### Determination of the pressure at which LiCoSeO (R3m) attains a target effective electron mass

For LiCoSeO (R3m), the pressure giving an effective electron mass of 2.799 mₑ, with a tolerance of 0.004 mₑ, was searched for. The calculations were carried out at the PBE+U level using SIESTA 5.4.2. For this search, computations are limited to the settings 0, 1.5, 3, 4.5 and 6 GPa.

At 0 GPa, a value of 2.739 mₑ was obtained in the first run. A value below the target was obtained in the first run, which used a setting at one end of the range. The search is therefore continued on the one remaining side, with 1.5 GPa. The result is 2.757 mₑ. The last two results, joined by a straight line, place the target at about 5.0 GPa. At 4.5 GPa, the nearest setting available, 2.800 mₑ was obtained. The target of 2.799 mₑ is thus met within the tolerance, and the search is ended after three runs.